The aim is to find which of 11 films with (110) faces has a surface energy of 1.34 J/m², within 0.07 J/m². The surface energy is calculated for one candidate at a time with PET-OMat-S in UPET 0.3.1.

The table lists the mean nearest-neighbour distance of each candidate, taken from earlier calculations.

| candidate | crystal structure | film | mean nearest-neighbour distance (Å) |
|---|---|---|---|
| WMoSi2Ge2(110) | P4mm | 9.3 Å | 2.582 |
| Mg3BN3(110) | P4/mmm | 10.9 Å | 1.759 |
| CrAl(110) | P4/nmm | 12.6 Å | 2.473 |
| WSi2(110) | I4/mmm | 4.6 Å | 2.528 |
| VRu(110) | CsCl type | 16.8 Å | 2.549 |
| CdSnAs2(110) | I-42d | 4.3 Å | 2.596 |
| SrPdPtAs2(110) | P4/nmm | 4.4 Å | 2.613 |
| InTe(110) | rock salt | 11.1 Å | 3.065 |
| NiSi2(110) | fluorite | 3.8 Å | 2.311 |
| SnPb4Se5(110) | I4/mmm | 9.1 Å | 2.997 |
| MgTi(110) | CsCl type | 7.1 Å | 2.820 |

The candidates are films with (110) faces. For such films with (110) faces, earlier results link a larger mean nearest-neighbour distance with a lower surface energy in most cases. The choice relies on this link.

The first calculation, for VRu(110), yields a surface energy of 2.17 J/m². To bring the value down, SnPb4Se5(110) is calculated next, with a larger mean nearest-neighbour distance of 2.997 Å. It yields 0.20 J/m². On a linear estimate, the target corresponds to a mean nearest-neighbour distance of about 2.738 Å. Among the candidates not yet tried, MgTi(110) is closest with 2.820 Å. Its result is 1.32 J/m². The value falls inside the tolerance. This is the crystal the search was for.